The question is at which pressure the lattice parameter c of Ga3AsP2 (P3m1) reaches 9.473 Å, within 0.010 Å. I answered it with PBEsol calculations in VASP. I can only run the calculations at 0, 2, 4, 6 and 8 GPa, so the answer has to come from one of those settings.

At 0 GPa the first calculation gives 9.543 Å. The current value is too high. I went to 2 GPa because pressure usually shortens the lattice parameters, and that run returned 9.468 Å.

Since this is within the tolerance, I ended the search here. Between the runs, an interpolation puts exactly 9.473 Å at about 1.87 GPa.